**Mean nearest-neighbour distance among crystals of space group R3m**

Out of 13 crystals of space group R3m, we want the one with a mean nearest-neighbour distance of 2.6432 Å, within 0.0400 Å. Calculations use PBE in Quantum ESPRESSO and treat one candidate at a time. Below is the mean atomic mass of each candidate, known before the search starts.

```
candidate	mean atomic mass (u)
GaSb3As4	91.84
Hg4Te3Se	158.02
SiPbC2	64.83
NaCNO	16.25
LiSnTeSe	83.06
Al3InSb3N	71.88
VWAsC	80.43
Ga3InSb3P	90.03
KLuTeS	93.43
BaHfSiCl	94.84
ZrHf2Nb2N5	70.41
HfTi3CN3	47.02
Si3Ge3PbC	65.17
```

Earlier results for crystals of space group R3m show that those with a higher mean atomic mass mostly have a larger mean nearest-neighbour distance. We use this to decide which candidate to try next. We start with ZrHf2Nb2N5 and obtain 2.2381 Å. With the value too low, the next choice is BaHfSiCl, which has a higher mean atomic mass of 94.84 u and gives 2.8455 Å. A straight line through the last two results puts the target at a mean atomic mass of about 86.70 u. Of the crystals left, Ga3InSb3P comes nearest (90.03 u), and it gives 2.5676 Å. As the value falls short of the target, the next candidate is chosen with a higher mean atomic mass. This is KLuTeS (93.43 u), which yields 2.9461 Å. That is too high, so the next candidate has a lower mean atomic mass: GaSb3As4, with 91.84 u. It gives 2.6403 Å. That makes it the crystal we set out to find.